Calculations with HSE06@PBE, performed in GPAW, are used to determine the thickness of a hydrogen-capped film with (110) faces at which SiC (zinc blende) attains an electron affinity of 2.90 eV, within 0.04 eV. Before these calculations, the structures had been relaxed with PBE. No settings other than 4.6, 7.7, 10.8 and 13.9 Å are accessible to calculation.

The first run, at 7.7 Å, gives 2.67 eV.

With the value too low and the trend unknown, the next run is placed at 13.9 Å, giving 3.03 eV.

Since the target falls between the values at 7.7 Å and 13.9 Å, a run is made at 10.8 Å, which lies between these settings. It yields 2.90 eV.

As this is within the tolerance of the target value, no further runs were made. The search required three runs.